The aim is to find the biaxial strain in the (001) plane at which the band gap of Zn2TeS (P-4m2) reaches 1.15 eV, within 0.01 eV. Calculations with PBEsol+D3(BJ)+U in VASP are used to answer this. At settings other than -1.5, 0, +1.5 and +3 %, no runs could be done.

A first run at 0 % results in 1.11 eV. This lies below the target. To find out which way to go, a second run is made at +3 %, and it gives 1.18 eV. From a straight line through the last two runs, the target should be reached near +1.7 %. The run at +1.5 %, the nearest available setting, gives 1.15 eV. This meets the target within the tolerance, which ended the search.